### Shear strain between [110] and [001] as a control on the mean nearest-neighbour distance of MnGa4 (Im-3m)

This section traces a search for the shear strain between [110] and [001] at which the mean nearest-neighbour distance of MnGa4 (Im-3m) equals 2.395 Å, within 0.001 Å, based on r2SCAN calculations performed in the unnamed code. No settings other than 0, +1.5, +3 and +4.5 % were considered in the runs.

The search opens with a run at 0 %, which gives 2.402 Å. With the extreme setting already giving too high a value, the search can only proceed in one direction. The next run therefore uses +1.5 %, and the value it gives is 2.399 Å. A linear estimate from the last two results places the target near +3.5 %. We therefore run at +3 %, the closest available setting, and obtain 2.395 Å. That result is close enough to the target, so no further runs are needed. In total the search took three runs.

The runs discussed so far are gathered below, arranged in the sequence in which they were performed.

| strain (%) | mean nearest-neighbour distance (Å) |
|---|---|
| 0 | 2.402 |
| 1.5 | 2.399 |
| 3 | 2.395 |